### Looking through crystals of the Cu3Au type for a set value of density

This search goes through 11 crystals of the Cu3Au type one at a time, calculating the density with WC in SIESTA 5.4.2, until one reaches 10.77 g/cm³ within 0.40 g/cm³. Each candidate's mean atomic mass is already on hand and is given in the table below.

```
candidate  mean atomic mass (u)
SrIn3                    108.02
Ag3Pt                    129.67
Ni3Si                     51.04
CaIn3                     96.13
InPt3                    175.01
ScPd3                     91.05
TiZn3                     61.00
BaIn3                    120.45
Ag3Au                    130.15
ZnAg3                     97.25
LiAu3                    149.46
```

For crystals of the Cu3Au type, earlier data show a higher density mostly accompanying a higher mean atomic mass. That trend informs which candidate comes next.

The calculation for LiAu3, the first candidate, gives 15.50 g/cm³. Above target, hence a candidate with a lower mean atomic mass: SrIn3, with 108.02 u, giving 6.53 g/cm³. On a straight line through the last two results, the target would lie at a mean atomic mass of roughly 127.61 u. Among the remaining candidates Ag3Pt comes closest, with 129.67 u. It gives 13.17 g/cm³. A straight line through the last two results puts the target at a mean atomic mass of about 121.84 u. Of those left, BaIn3 (120.45 u) is nearest, and it gives 6.63 g/cm³. No match found over four runs. The search rule, taken with the results to date, points to a mean atomic mass between 120.45 u and 129.67 u for the crystal we are after. None of the candidates not yet tried lies in that interval. The closest was Ag3Pt, at 13.17 g/cm³.